**Target formation energy in crystals that contain bismuth**

Which of 12 crystals that contain bismuth has a formation energy of −1.702 eV/atom, within 0.060 eV/atom? We calculate the formation energy for one candidate at a time with PBE+U in VASP 6.6.1.

For all candidates, the mean atomic mass is known in advance:

| candidate | structure | mean atomic mass (u) |
|---|---|---|
| VMnBiO5 | P-1 | 49.36 |
| V3Cu2BiO8 | P-1 | 44.06 |
| NaNi2BiF8 | I422 | 41.78 |
| VNi2BiO6 | Cmcm | 47.33 |
| GdCdBi2 | P6/mmm | 171.91 |
| Ni3PtBi2O8 | P-1 | 65.51 |
| GdFe2BiO6 | Pmc2_1 | 57.39 |
| Mn4Bi2O9 | Pbam | 52.11 |
| Eu3ScBi5 | Cmcm | 171.75 |
| Ga2Fe2Bi2O9 | Pbam | 54.21 |
| Rb2Mn2Bi2O7 | P-3m1 | 62.37 |
| Mn2FeBi3O9 | C2/m | 62.44 |

The choice follows a trend seen in earlier results for crystals that contain bismuth. When the mean atomic mass is higher, the formation energy is mostly higher too.

We start with V3Cu2BiO8. It gives −1.831 eV/atom. This falls short. The next candidate, Ga2Fe2Bi2O9, has a higher mean atomic mass of 54.21 u. Its result is −1.881 eV/atom. Against the rule of thumb, Ga2Fe2Bi2O9 moved away from the target. Other factors than mean atomic mass matter too. We go on. A candidate with a higher mean atomic mass was needed because the result was too low. Ni3PtBi2O8, with 65.51 u, gave −1.218 eV/atom. Linear estimate: a mean atomic mass of about 57.26 u. Nearest remaining candidate: GdFe2BiO6 (57.39 u). Result: −2.252 eV/atom. The last two results give a linear estimate: a mean atomic mass of about 61.71 u. Of the candidates left, Rb2Mn2Bi2O7 is closest, at 62.37 u. It gives −1.712 eV/atom. The search is complete. This is the crystal it was looking for.